This memo tracks a search: for W2MoSi6 (C2/m), what thickness of a film with (100) faces brings the density of states near the Fermi level to 0.446 states/eV per atom within 0.030 states/eV per atom? Each run uses PBEsol in the unnamed plane-wave code. The choice is restricted to the settings we can actually run, which are 3.9, 7.8, 11.7 and 15.6 Å.

We start at 15.6 Å and get 0.334 states/eV per atom. Too low at the very first setting, which was already at the edge of the range. So the search can only continue on one side, and 7.8 Å is the next stop. It returns 0.606 states/eV per atom.

The target lies between the results at 7.8 Å and 15.6 Å, so the next run is at 11.7 Å, in between. It gives 0.438 states/eV per atom. That result is within the tolerance, which wraps up the search after three runs.